For Mg2SiGeO6 (Cc), we look for the biaxial strain in the (010) plane at which the in-plane stress equals -6.0 GPa within a tolerance of 0.6 GPa. The answer is found by running PBEsol calculations in VASP 6.6.1 at several settings. The settings available for runs are -2.4, -1.2, +1.2 and +2.4 %, and each run uses exactly one of them.

A first calculation at +1.2 % returns 2.7 GPa. The value so far was too high, and since more stretching needs more tensile stress, the search moved to -1.2 %, which gave -2.9 GPa.

A linear estimate from the last two runs places the target near -2.5 %, so the next run is made at the nearest available setting, -2.4 %. It yields -5.9 GPa. This meets the target of -6.0 GPa within the tolerance, and the search stopped after three runs in total.